Tuning the density of Sr2HfSnO6 (P4/mmm) by pressure

Runs with LDA in VASP determine at which pressure the density of Sr2HfSnO6 (P4/mmm) comes to 7.35 g/cm³, within 0.02 g/cm³. The available settings are limited to 0, 3, 6, 9 and 12 GPa.

Starting at 0 GPa gives 7.13 g/cm³. The current value is too low. It is known that pressure raises the density. The next setting is therefore 6 GPa, giving 7.35 g/cm³. This meets the target within the tolerance. The search ends after two runs.